The following question is considered: at which biaxial strain in the (010) plane is a strain normal to the plane of 1.4 % obtained for GaIn4Sb4P (Cm), within 0.1 %? It is answered by calculations with PBE in Quantum ESPRESSO. The settings open to calculation are restricted to -2, -1, +1 and +2 %.

At +2 %, the first run yields −1.1 %. Because the current result is too low and a crystal that is stretched in a plane usually gets thinner across it, the search proceeds to −1 %. The value found there is 0.7 %. From a straight line through the two most recent results, the target is expected at about −2.2 %. At −2 %, the closest setting available, 1.4 % is obtained. This value lies within the tolerance of the target, so the search is concluded after three runs.